# Which of the crystals of space group Cmc2_1 has the wanted Debye temperature

The question is which of 11 crystals of space group Cmc2_1 has a Debye temperature of 444 K, within 10 K. We calculate the Debye temperature with SevenNet-l3i5 in SevenNet, one candidate at a time.

We can start from what earlier calculations tell us, namely the mean nearest-neighbour distance of each candidate:

```
candidate,mean nearest-neighbour distance (Å)
Si5Sn,2.40
LaTaN2F2,2.10
BaSrZnP2,2.75
BaSrCdP2,2.87
MoP2,2.28
InB2N3,1.67
BaSrHgP2,2.83
B2SbN3,1.64
YTaO4,2.02
B3AsP2,1.98
MgTiSnO5,1.96
```

We can lean on what is known for crystals of space group Cmc2_1. There, those with a larger mean nearest-neighbour distance have mostly shown a lower Debye temperature, and this guides the choice.

1. The first candidate is BaSrZnP2, which gives 235 K.
2. We're under the target, so the next candidate should have a smaller mean nearest-neighbour distance. MoP2 has 2.28 Å, and it comes out at 440 K.

This result falls within the tolerance, which makes this crystal the one being looked for.